The question was which of 10 crystals of space group Pm that contain selenium had a minimum direct gap of 0.84 eV, within 0.05 eV. We calculated the minimum direct gap one candidate at a time, with LDA in CP2K. Earlier calculations gave the mean nearest-neighbour distance of each candidate. The table lists them.

```
candidate      mean nearest-neighbour distance (Å)
Sc3SbTe3Se3                                 2.7094
GeSnSe2S2                                   2.5019
Ga4TeSeS2                                   2.3632
In4TeSeS2                                   2.5878
Al4TeSeS2                                   2.3472
Ga4Te2SeS                                   2.4429
Zn4Te3Se                                    2.5171
Zn5HgSe6                                    2.4323
Bi2Sb2Te3Se3                                2.9337
Bi2Sb2Te2Se3S                               2.8415
```

Among crystals of space group Pm that contain selenium, a larger mean nearest-neighbour distance had mostly gone with a smaller minimum direct gap in earlier results. We used this to choose.

We started with Bi2Sb2Te2Se3S. It gave 0.37 eV. The value fell short, so we moved to a smaller mean nearest-neighbour distance. Sc3SbTe3Se3, at 2.7094 Å, gave 0.84 eV. The crystal matched the target. We stopped here.